Finding the strain along [001] under uniaxial stress at which ZnCdO2 (Pmc2_1) has the required mean nearest-neighbour distance

At which strain along [001] under uniaxial stress does the mean nearest-neighbour distance of ZnCdO2 (Pmc2_1) reach 2.0817 Å, within 0.0004 Å? This is answered with RPBE calculations in GPAW. The accessible settings are limited to 0, +1, +2 and +3 %, and no intermediate values can be run.

Starting at +3 %, the result is 2.0848 Å.

Physically, stretching a crystal usually moves its atoms apart. The value so far being too high, the next run uses +2 % and produces 2.0817 Å.

That result lies within the tolerance, so the search stops here after two runs.